For Si5GeSnC5 (Cm), the biaxial strain in the (001) plane giving a mean nearest-neighbour distance of 1.8466 Å within 0.0010 Å is located with PET-MAD-S 1.6 calculations in UPET. Only -2, -1, 0, +1 and +2 % are supported as settings for new runs.

Starting at 0 %, the result is 1.8525 Å. It is known that stretching a crystal usually moves its atoms apart. With the current value too high, -2 % was therefore chosen next, and 1.8415 Å was obtained. From a straight line through the last two results, the target is expected at about -1.1 %. The run at -1 %, the nearest possible, gives 1.8469 Å. This result lies within the tolerance of the target value, so no further runs were made.